For SrFeNO2 (P4/mmm), the mean nearest-neighbour distance depends on the biaxial strain in the (001) plane. Runs with SevenNet-0 in SevenNet 0.13.0 are used to find where it equals 2.064 Å, within 0.002 Å. The available runs are limited to -2, -1, 0, +1 and +2 %.

At 0 %, the calculation yields 2.076 Å.

At this stage the value is too high. Because stretching a crystal usually moves its atoms apart, the search moves to -2 %. The result is 2.054 Å.

The last two runs define a straight line. It meets the target at roughly -1.1 %, so the next run is at -1 %. The value is 2.065 Å.

This value is close enough to the target of 2.064 Å. No further run is needed.